Using PBEsol in GPAW, we determine at which share of Ge replaced by Zr the lattice parameter c of Si3Ge3N8 (R-3m) comes to 14.33 Å, within 0.06 Å. The runs were limited to 0, 33.3, 66.7 and 100 %, and any answer has to be chosen from among these settings.

A first calculation at 100 % yields 15.18 Å.

The search began at one boundary of the settings, where the value proved too high. Moving to the only side left, it tries 66.7 % and finds 14.57 Å.

The last step went the right way but not far enough, so the next run goes further, to 0 %. It gives 13.92 Å.

The last two results, joined by a straight line, reach the target at about 42 %. Taking the nearest available setting, 33.3 %, gives 14.37 Å.

That result is close enough to the target of 14.33 Å, and no further runs are needed.